Among 11 crystals that contain gallium, the search is for a crystal with a volume per atom of 13.2 Å³, allowing 0.5 Å³. Each candidate's volume per atom is computed in turn with PET-MAD-S 1.6 in UPET 0.3.1. The mean atomic mass is already known for each candidate and is listed in the following table.

| candidate | mean atomic mass (u) |
|---|---|
| AlGaPN (Cm) | 35 |
| GaCu6Sn (Pmm2) | 71 |
| Ga5CuSe8 (P-42m) | 75 |
| GaInF6 (R-3) | 37 |
| Al5GaAs6 (P3m1) | 55 |
| Ga3AsP2 (Cc) | 58 |
| GaNi2Sb (Pmn2_1) | 77 |
| AlGa3As4N8 (P-4) | 40 |
| Ga2HgSe4 (I-4) | 94 |
| AlGa2InSb3P (P1) | 85 |
| Hf5Ga3 (P6_3/mcm) | 138 |

Earlier results for crystals that contain gallium show that those with a higher mean atomic mass mostly also have a larger volume per atom, and this guides the choice among the candidates.

The first candidate is GaNi2Sb, whose volume per atom comes out as 15.0 Å³. Since the value is too high, the next candidate should have a lower mean atomic mass. GaCu6Sn, with 71 u, gives 13.1 Å³. This crystal fulfils the requirement, and no further candidates need to be examined.